Which biaxial strain in the (0001) plane brings the volume per atom of GaSe (P6_3/mmc) to its target value

We have been determining, by calculation with PET-MAD-S 1.6+D3(BJ) in UPET, which biaxial strain in the (0001) plane gives GaSe (P6_3/mmc) a volume per atom of 24.737 Å³ to within 0.040 Å³. Our runs are restricted to 0, +0.8, +1.6 and +2.4 %, which means any answer must come from among these points.

We began at 0 % and obtained 24.414 Å³.

Since stretching a crystal usually gives it more volume, and the value found so far was too low, the search shifted to +1.6 %, where the result was 25.005 Å³.

The last two runs, joined by a straight line, point to about +0.87 %. At +0.8 %, the nearest setting we could use, the calculation gave 24.713 Å³.

This lies within the tolerance, so the search ended here after three runs.

The runs discussed in this report are summarised below, arranged in the order in which they were performed.

```
strain (%)  volume per atom (Å³)
0                         24.414
1.6                       25.005
0.8                       24.713
```